# Search among crystals of 6 elements for a crystal with a given effective electron mass

The aim is to find, among 9 crystals of 6 elements, a crystal whose effective electron mass is within 0.02 mₑ of 0.25 mₑ. Each candidate is calculated in turn with PBEsol in GPAW 26.7.0.

The table lists the band gap of each candidate from previous calculations.

```
candidate         structure  band gap (eV)
Sr4Cu4Se2SOF4          I4mm            0.8
Na4TiZn2SnSe6S2          Cm            0.6
Ba2ZrHf2TiPb2O12       Fmmm            2.8
BaSnC2S2N2Cl2            Pm            2.5
Rb2ZnCdH4I6O2            P1            2.7
CsKAgBiI4Br2          I-4m2            0.7
Na6Mn2AsPC2O14           Pm            1.4
CsKAgBiI2Br4          I-4m2            0.8
BaCdC2S2N2Cl2            Pm            2.5
```

The choice uses the trend found earlier for crystals of 6 elements: a larger band gap mostly comes with a larger effective electron mass.

Na6Mn2AsPC2O14 comes first and gives 0.56 mₑ.

Too high. The next candidate has a smaller band gap: Na4TiZn2SnSe6S2, at 0.6 eV, gives 0.25 mₑ.

This is the crystal sought, and the search ends.